Among 15 crystals that contain molybdenum, we look for a formation energy of -0.4296 eV/atom, within 0.0400 eV/atom. Calculations with PBE in VASP 6.6.1 test the candidates one after another. The mean nearest-neighbour distance of every candidate is known from earlier calculations. Here they are.

```
candidate   structure  mean nearest-neighbour distance (Å)
MoB2         P6_3/mmc                                1.938
ScVMo2           P2/m                                2.682
NiMo3           Fm-3m                                2.673
Mo2P         I4_1/amd                                2.429
ZrTiMo4N6        P3m1                                2.176
MnMoN           I-4m2                                2.021
NbMoN2         P4/mmm                                2.197
NbMo3N4         P-6m2                                2.189
WMo3N4          P-3m1                                2.170
NiMo5           P-6m2                                2.689
W2MoSi5Ge          P1                                2.572
TiMoSeS          P3m1                                2.489
CoPtMo2Si8       P2/m                                2.394
NbMo             Imma                                2.765
TaMoAs3          C2/m                                2.562
```

For crystals that contain molybdenum, earlier results help. When the mean nearest-neighbour distance is larger, the formation energy is mostly higher as well. The choice follows this trend. First up: CoPtMo2Si8, with a formation energy of -0.1864 eV/atom. The value is above the target. Next is NbMoN2, with a smaller mean nearest-neighbour distance of 2.197 Å. It gives -0.4669 eV/atom. It meets the tolerance. This crystal is the answer, found after two runs.